## Setting the minimum direct gap of GeO2 (rutile) through the strain along [110] under uniaxial stress

For GeO2 (rutile), I look for the strain along [110] under uniaxial stress at which the minimum direct gap comes to 1.652 eV, within 0.010 eV, using LDA in PySCF. The geometries are those relaxed with r2SCAN, a separate step with another method. The available runs cover -2, -1, 0, +1 and +2 %, with nothing in between.

At 0 %, the first run comes out at 1.593 eV.
That falls short of the target, but one run alone does not show which way to go. At +1 % I get 1.537 eV.
Drawing a straight line through the last two results, I expect the target near -1.1 %. I run the nearest available setting, -1 %, and get 1.653 eV.
This lies within the tolerance, so I stop the search.